The target here is a uniaxial stress of 4.26 GPa for ZrTa2C3 (P2_1/m), accepted within 0.40 GPa. Runs at different values of the strain along [001] under uniaxial stress are calculated with PBEsol in the unnamed code until one meets it. The set of settings for which runs can be carried out is fixed to -1, -0.5, +0.5 and +1 %.

The search starts at -0.5 %, where the result is -2.25 GPa. So far the value is too low. It is known that more stretching needs more tensile stress, and this points to +0.5 % as the next setting. The run there returns 2.23 GPa.

A straight line through the last two runs reaches the target at about +0.95 %. The nearest available setting is +1 %, which gives 4.44 GPa. This value matches 4.26 GPa within the tolerance, which ends the search.